Tuning the band gap of K4TaInCl12 (R-3m) through the biaxial strain in the (0001) plane

Using PBEsol in GPAW, we search for the biaxial strain in the (0001) plane at which the band gap of K4TaInCl12 (R-3m) equals 1.731 eV to within 0.020 eV. In answering this, we are restricted to the settings at which a run can be made, namely -3, -1.5, 0, +1.5 and +3 %.

Starting at +3 %, we obtain 1.817 eV. The first run was made at one end of the range of settings, and its value came out too high. Only settings on one side of it are left to try, so we turn next to +1.5 %, which gives 1.740 eV. Since this is within the tolerance of the target, the search ends at this point.